For ZnS (zinc blende), we need the share of S replaced by Se at which its volume per atom comes to 22.51 Å³ within 0.20 Å³. We find it with PBEsol runs in SIESTA 5.4.2. The available settings are 0, 25, 50, 75 and 100 %, and runs are limited to these.

Starting at 100 %, the calculation yields 23.04 Å³. Since the opening run used a limiting setting and its value was too high, only one side is left to try. Running 50 % next gives 21.34 Å³. From a straight line through the two latest results, the target should lie near 84 %. The closest setting, 75 %, gives 22.17 Å³. No setting reaches the target. 75 % and 100 % are neighbours, and 22.51 Å³ lies between their results, yet neither falls within the tolerance. The closest is 75 %, with 22.17 Å³, and a straight line between the two results meets the target at about 85 %.